At what biaxial strain in the (0001) plane does the volume per atom of Co4Si3Ge (R3) reach 10.962 Å³ within 0.010 Å³? Runs with PBE in VASP settle this. Calculations are available only at -2.25, -1.5, -0.75 and 0 %, so the answer must be chosen from these settings.

In the first run, at 0 %, the value obtained is 11.256 Å³. Because stretching a crystal usually gives it more volume, a value that is too high calls for a move to −0.75 %. That setting gives 11.153 Å³. From a linear estimate based on the last two runs, the target should lie near −2.14 %. The run at −2.25 %, the nearest available setting, gives 10.957 Å³. This meets the target of 10.962 Å³ within the tolerance, and no further runs are needed.